**Finding a crystal with a chosen mean nearest-neighbour distance among crystals that contain antimony**

The question here is which of 12 crystals that contain antimony has a mean nearest-neighbour distance of 3.0694 Å, within 0.0200 Å. The mean nearest-neighbour distance is calculated one candidate at a time with SevenNet-0+D3(BJ) in SevenNet 0.13.0. To guide the choice, the table below gives the known mean atomic mass of every candidate.

```
candidate,structure,mean atomic mass (u)
Sb2Te3,C2/m,125
Bi5SbTe6,P3m1,161
Bi3SbO7,P-1,78
Ga2SbAs,Pmm2,84
Bi3SbTe4S2,Cm,132
GaIn4Sb3As2,Cm,104
BiSb3Te3S3,Cm,105
Sb2S3,C2/m,68
Sb2Se3,C2/m,96
Bi2Sb2Te3Se3,Cm,128
Sb2Te2Se,R3m,116
Bi4Sb2Te9,C2/m,149
```

Since earlier results for crystals that contain antimony show that a higher mean atomic mass mostly goes with a larger mean nearest-neighbour distance, the mean atomic mass serves as a guide in this search. A first calculation, for Sb2Te3, yields 2.9202 Å. This is too low, so a crystal with a higher mean atomic mass is next: Bi3SbTe4S2, whose mean atomic mass is 132 u. It gives 2.9196 Å. The step to Bi3SbTe4S2 increased the distance to the target. Clearly the mean atomic mass does not account for everything, so we continue. Since the value is too low, the next candidate is Bi4Sb2Te9, with a higher mean atomic mass of 149 u. Its result is 3.0634 Å. It matches the target of 3.0694 Å within the tolerance, and the search stops after three runs.